### Screening crystals of space group Pm that contain nitrogen for a target band gap

Here is how I searched 12 crystals of space group Pm that contain nitrogen for a band gap of 2.578 eV, within 0.100 eV. The runs used r2SCAN in VASP, one candidate at a time. Here is the mean nearest-neighbour distance of each candidate from earlier calculations.

<table>
<tr><th>candidate</th><th>mean nearest-neighbour distance (Å)</th></tr>
<tr><td>SiGe2Sn3N8</td><td>1.8611</td></tr>
<tr><td>SiGe5N8</td><td>1.8045</td></tr>
<tr><td>Al3InN4</td><td>1.9105</td></tr>
<tr><td>NbMoCN</td><td>2.1762</td></tr>
<tr><td>Al2In3AsP2N2</td><td>2.1937</td></tr>
<tr><td>Si4GePbN8</td><td>1.7693</td></tr>
<tr><td>AlIn2AsN4</td><td>1.9494</td></tr>
<tr><td>TiTaWN3</td><td>2.1616</td></tr>
<tr><td>Sc4AlIn3N8</td><td>2.2173</td></tr>
<tr><td>ZrTiMoN3</td><td>2.1067</td></tr>
<tr><td>Hf6CN3</td><td>2.2656</td></tr>
<tr><td>YScAlN3</td><td>2.1424</td></tr>
</table>

For crystals of space group Pm that contain nitrogen, earlier results show a clear trend. A larger mean nearest-neighbour distance usually means a smaller band gap. So I picked candidates with that in mind.

The first candidate was YScAlN3. Its band gap came out at 0.994 eV.

Too low. Next was Al3InN4, with a smaller mean nearest-neighbour distance of 1.9105 Å. The result was 2.619 eV.

That matches 2.578 eV within the tolerance. This is the one. It took two runs.